**Finding a target volume per atom among crystals that contain germanium**

Among 10 crystals that contain germanium, we seek one whose volume per atom is 11.73 Å³, to within 0.50 Å³. Runs in VASP with r2SCAN give the volume per atom candidate by candidate. The mean atomic mass of every candidate is already known:

| candidate | structure | mean atomic mass (u) |
|---|---|---|
| NbGe | rock salt | 82.8 |
| Si5Ge7 | C2 | 54.1 |
| Hf3GeO8 | P2/m | 61.3 |
| Ru2SiGe | Heusler | 75.7 |
| Ge7Sn5 | R3 | 91.8 |
| CaMgGe4O10 | P1 | 32.2 |
| CaGe2 | CdI2 type | 61.8 |
| TiTaSiGe | Pmmn | 82.4 |
| GeC | P6_3mc | 42.3 |
| V4GeSn3 | Cm | 79.1 |

Earlier results for crystals that contain germanium show a trend: the mean atomic masses and volumes per atom mostly rise together. This trend steers the choice of the next candidate. The candidate Ge7Sn5 goes first and gives 27.73 Å³. Since the value is too high, we choose CaMgGe4O10, whose mean atomic mass is lower at 32.2 u. Its result is 10.97 Å³. The value is too low. Next comes GeC, with a higher mean atomic mass of 42.3 u, and it gives 11.93 Å³. This crystal is the one the search looks for, and the search ends after three runs.